**Finding the pressure that gives CoCuAu2 (C2/m) a set density**

Find, with PBEsol in VASP 6.6.1, the pressure that gives CoCuAu2 (C2/m) a density of 15.48 g/cm³ within 0.05 g/cm³. Runs can be made at 0, 3, 6 and 12 GPa only.

First, at 0 GPa, the result is 14.99 g/cm³.
Pressure raises the density. With the value too low, the search moves to 6 GPa, which gives 15.47 g/cm³.
This is within the tolerance of the target, so the search ends.